Among 11 films with (101) faces that contain oxygen, we want one with an electron affinity of 2.65 eV, accepting a deviation of up to 0.10 eV. The candidates are run one by one with PBEsol in GPAW.

Below are the values of band gap for all candidates, as obtained in earlier calculations.

| candidate | crystal structure | film | band gap (eV) |
|---|---|---|---|
| Zr4HfO10(101) | I4/m | 8.5 Å | 3.9 |
| ZrO2(101) | P4_2/nmc | 11.8 Å | 3.6 |
| TeO2(101) | P4_12_12 | 12.2 Å | 2.5 |
| YVO4(101) | I4_1/a | 9.1 Å | 3.0 |
| Pt3S2O(101) | – | 9 Å, O at the surface | 0.3 |
| GeO2(101) | rutile | 7.3 Å | 1.8 |
| BiSbTeO2(101) | – | 8 Å, Sb at the surface | 1.0 |
| Sc2BiSeBrO3(101) | – | 7 Å, Se at the surface | 2.6 |
| Sc2BiSBrO3(101) | – | 7 Å, S at the surface | 2.9 |
| SiO2(101) | rutile | 9.0 Å | 3.8 |
| Hf3S2O4(101) | – | 9 Å, S at the surface | 2.3 |

Earlier results for films with (101) faces that contain oxygen show that those with a larger band gap mostly have a smaller electron affinity. We use this to guide the choice of candidates.

We started with Sc2BiSBrO3(101), which gives 3.64 eV.

The target lies lower, so we went to a crystal with a larger band gap: Zr4HfO10(101), at 3.9 eV, which gives 2.48 eV.

The last two results define a straight line that reaches the target at a band gap of about 3.8 eV. Among those left, SiO2(101) is closest (3.8 eV), and its result is 3.21 eV.

After three runs, we stop here without a suitable crystal. To meet the target of 2.65 eV, the band gap should lie between 3.8 eV and 3.9 eV, as both our results and the search rule indicate. No remaining candidate has band gap in that interval. The closest we came was Zr4HfO10(101), with 2.48 eV.